At which share of Se replaced by S does the lattice parameter b of NbPtTe2Se2 (single layer) come to 6.024 Å, within 0.005 Å? Calculations with LDA in SIESTA 5.4.2 answer this. The data set covers 0, 50, 75 and 100 % and no intermediate settings.

First, at 75 %: 6.002 Å. Too low so far. A single point cannot tell which way the value moves, so another run is made at 50 %, giving 6.021 Å. This is within the tolerance, so the search ends here.